We sought which of 14 point defects in crystals that contain niobium has a change in volume per atom of 5.48 %, within 0.30 %, calculating the change in volume per atom one candidate at a time with PBE in SIESTA 5.4.2.

Table entries below give the distance to the site's neighbours of each candidate as known from earlier calculations.

| candidate | crystal structure | defect | mean distance to neighbours (Å) |
|---|---|---|---|
| Nb3RuN4 | P3m1 | 16.7% Sn, −0.75% biaxial strain in the (0001) plane | 2.99 |
| TaNbO5 | Pm | W-doped, cell of 28 atoms | 1.96 |
| Ba2NbFeO6 | P4/mmm | 8.33% N | 1.98 |
| NbAlPb2O6 | P4/mmm | 16.7% F | 2.02 |
| TiNbPb2O6 | P4/mmm | 16.7% N | 2.23 |
| TaNb2N3 | R32 | B-doped, −1% biaxial strain in the (0001) plane, cell of 24 atoms | 2.23 |
| TiNb2C3 | P-3m1 | 16.7% N | 2.25 |
| Nb2N | P-31m | 11.1% B | 2.22 |
| K2TaNbO6 | P4/mmm | 8.33% Cl | 2.41 |
| Nb3Al | Pm-3n | 25% Zn | 2.92 |
| HfNbCN | R3m | 25% Zr | 2.30 |
| Ba2ZrNbO6 | P4/mmm | 8.33% Cl | 2.51 |
| BaSrNb2O6 | P4/mmm | 8.33% N | 2.00 |
| TaNb | P4/nmm | 25% Hf | 3.00 |

In earlier results for point defects in crystals that contain niobium, crystals with a larger distance to the site's neighbours mostly had a larger change in volume per atom as well, which guides the selection here. A first calculation for NbAlPb2O6 with 16.7% F gives 1.75 %. With the result below the target, we turned to Ba2ZrNbO6 with 8.33% Cl, whose distance to the site's neighbours of 2.51 Å is larger, and found 5.39 %. As this value agrees with 5.48 % within the tolerance, this is the crystal sought, and the search ends here.